The search covers 15 films with (010) faces and looks for a density of states near the Fermi level of 1.263 states/eV per atom, allowing 0.040 states/eV per atom. Candidates are calculated singly with PBEsol, using Quantum ESPRESSO.

Each candidate's mean nearest-neighbour distance has been calculated before, and the table below summarizes these results.

| candidate | crystal structure | film | mean nearest-neighbour distance (Å) |
|---|---|---|---|
| CoNiPt(010) | Imm2 | 7.2 Å | 2.472 |
| Pt2SiGe(010) | P2_1/m | 5.5 Å | 2.402 |
| Ru2P(010) | Pnma | 3.8 Å | 2.325 |
| Co2W2BP(010) | Pmn2_1 | 11.7 Å | 2.212 |
| SrFeCuO3(010) | Amm2 | 5.9 Å | 1.948 |
| TiVSi4(010) | Amm2 | 3.5 Å | 2.443 |
| RuWO4(010) | Cmmm | 10.3 Å | 1.942 |
| TaNb2N3(010) | Cm | 4.4 Å | 2.092 |
| ScVSi2(010) | Pmc2_1 | 5.0 Å | 2.473 |
| FeCoNi(010) | Imm2 | 5.3 Å | 2.435 |
| Ti3CN2(010) | C2/c | 4.5 Å | 2.054 |
| TiWAsP(010) | Imm2 | 5.0 Å | 2.413 |
| Pd3Ir(010) | P2_1/m | 7.7 Å | 2.616 |
| NiRuGe2(010) | Pmc2_1 | 6.2 Å | 2.347 |
| TiIrO4(010) | P2_1/c | 9.2 Å | 1.873 |

Earlier results for films with (010) faces indicate that a larger mean nearest-neighbour distance mostly goes with a higher density of states near the Fermi level, and the workflow uses this to choose among the candidates. Starting the search, TiIrO4(010) is calculated first and gives 0.498 states/eV per atom. Since the result lies below the target, a crystal with a larger mean nearest-neighbour distance is taken next: Ru2P(010), at 2.325 Å, which gives 1.259 states/eV per atom. This crystal satisfies the target within the tolerance, which ends the search after two runs.